**Choosing the strain along [010] under uniaxial stress for a target minimum direct gap in GaInSeS2 (Cmc2_1)**

For GaInSeS2 (Cmc2_1), we search for the strain along [010] under uniaxial stress that gives a minimum direct gap of 5.48 eV, with a tolerance of 0.01 eV. The calculations use CAM-B3LYP in VASP. All structures used here were first relaxed with r2SCAN+D3(BJ). The settings we are able to run are -2.25, -1.5, -0.75 and 0 %, and no others.

At -1.5 %, our first calculation gives 5.54 eV. The value is above the target, but from a single run we cannot tell the direction. A second run at 0 % gives 5.65 eV. A straight line through the last two runs reaches the target at about -2.32 %. The nearest setting available is -2.25 %, which gives 5.48 eV. At -2.25 % the value is 5.48 eV, which is close enough to 5.48 eV. This took three runs.